We want to know at which share of Te replaced by Se the mean nearest-neighbour distance of GeBiSbTe4 (single layer) comes to 2.9049 Å, allowing 0.0100 Å either way. LAK calculations in VASP will tell us. The available runs cover 0, 25, 50, 75 and 100 %, and no other settings.

We start at 0 % and get 3.0707 Å. With 25 %, the next run gives 3.0250 Å. This is the only direction left, because the first run used the last setting at one end of the range and its value was too high. The linear estimate from the last two runs is about 91 %. Of the available settings, 100 % is nearest. It gives 2.8689 Å. Fitting a straight line through the last two runs gives about 83 % for the target. The next run is therefore at 75 %, the nearest available setting, and gives 2.9034 Å. This is within the tolerance, so the search ends here.